**Search among crystals of three elements for a wanted band gap**

The question was which of 15 crystals of three elements would give a band gap of 0.382 eV, with a tolerance of 0.090 eV. Candidates were calculated one after the other with LDA (VWN) in FLEUR. The crystal structures had been relaxed beforehand with HSE06.

Before the search, the mean atomic mass of every candidate was already known. The values are listed here.

| candidate | mean atomic mass (u) |
|---|---|
| Sc2GaN3 (C2/c) | 33.6 |
| Sc3GaN4 (P-43m) | 32.6 |
| NaTaO3 (cubic perovskite) | 50.4 |
| Bi2SeO2 (I4/mmm) | 105.8 |
| SrCaF4 (P4/nmm) | 33.9 |
| Pb2SeS (P4/mmm) | 131.4 |
| Mg5ZnTe6 (P-31m) | 79.4 |
| ScGa3N4 (P-43m) | 38.8 |
| LuAuO2 (P6_3/mmc) | 101.0 |
| MgSiAs2 (I-42d) | 50.6 |
| LiTaO3 (cubic perovskite) | 47.2 |
| NaNbO3 (cubic perovskite) | 32.8 |
| AgInTe2 (I-42d) | 119.5 |
| CuScO2 (R-3m) | 35.1 |
| MgSnAs2 (I-42d) | 73.2 |

For crystals of three elements, earlier results had shown that the mean atomic mass and the band gap mostly moved in opposite directions, with a higher mean atomic mass giving a smaller band gap. We relied on this when choosing.

LiTaO3 was taken first, and its band gap came out at 2.292 eV. That was too high, so a crystal with a higher mean atomic mass came next: Mg5ZnTe6, whose mean atomic mass was 79.4 u. It gave 0.000 eV. A linear estimate based on the last two results gave a mean atomic mass of about 74.0 u. MgSnAs2, with 73.2 u, came nearest of the candidates left and gave 0.368 eV. That result matched 0.382 eV within the tolerance, so the search stopped after three runs.